I looked for the pressure at which the band gap of P (R-3m) hits 2.363 eV (tolerance 0.100 eV), using HSE06+D3 in VASP. Runs are only available at 0, 2, 4 and 6 GPa.

I started at 0 GPa and got 3.736 eV. The value from the first run, at the edge of the available settings, is too high. That leaves one direction only, and 2 GPa gives 2.377 eV. That meets the target of 2.363 eV within the tolerance, so no further runs are needed.